This run series determines the pressure at which the minimum direct gap of BeSO4 (I-4) reaches 11.587 eV, within 0.010 eV. Each run is a GLLB-SC calculation in GPAW. The calculations start from structures that had already been relaxed with PBEsol. Only the settings 0, 1.5, 3 and 4.5 GPa are available for runs.

Run one uses 0 GPa. It yields 11.482 eV. An extreme setting was used first. Its result is too low. This leaves the settings on one side only. The workflow selects 3 GPa from them and obtains 11.690 eV. A linear estimate from the last two runs puts the target near 1.5 GPa. The closest setting that can be used is 1.5 GPa. It gives 11.585 eV. The result is close enough to the target. The search finishes after three runs.